Search over the share of In replaced by Ga for a specified bulk modulus in InAs (zinc blende)

Target: a bulk modulus of 48.60 GPa for InAs (zinc blende), within 0.60 GPa. The setting varied is share of In replaced by Ga, and each run is carried out with PBE in VASP 6.6.1. Calculations can be carried out only at 0, 25, 50, 75 and 100 %, so any answer is restricted to these settings.

The search begins with a run at 25 %. The result is 51.09 GPa.

The result exceeds the target. To establish the direction, a further run is made at 50 %, returning 53.78 GPa.

A linear estimate from the last two results puts the target at roughly 2 %, so the next run is at 0 %. It gives 48.66 GPa.

The result is close enough to 48.60 GPa, and the search stops here after three runs.

A complete list of the runs, in chronological order, is given below.

| share replaced (%) | bulk modulus (GPa) |
|---|---|
| 25 | 51.09 |
| 50 | 53.78 |
| 0 | 48.66 |